The question was at which biaxial strain in the (0001) plane the mean nearest-neighbour distance of MgWN2 (P6_3/mmc) would be 2.1322 Å, with a tolerance of 0.0020 Å. It was answered by runs with HSE06 in VASP. Calculations could be carried out only at -1, 0, +1 and +2 %.

At 0 %, the starting point, the result was 2.1222 Å. +2 % was tried next and gave 2.1429 Å. It had been chosen because the value was too low and because stretching a crystal usually moves its atoms apart. From the last two runs, a linear estimate placed the target at roughly +1.0 %. The nearest setting available was +1 %, which gave 2.1324 Å. This met the tolerance, and the search stopped after three runs.